I want the strain along [0001] under uniaxial stress at which TiSiC2 (P6_3mc) has a minimum direct gap of 1.347 eV, to within 0.008 eV. To find it, I run BLYP calculations in VASP 6.6.1. I took the crystal structures from earlier relaxations with PBE. Only the following settings can be computed: -3, -1.5, 0, +1.5 and +3 %.

A first run at 0 % yields 1.274 eV. The result falls short of the target. I do not yet know the direction, so I try +1.5 % next, giving 1.231 eV. A straight line through the last two runs reaches the target at about -2.5 %. The nearest available setting is -3 %, which gives 1.346 eV. That is close enough to the target of 1.347 eV, and I stop.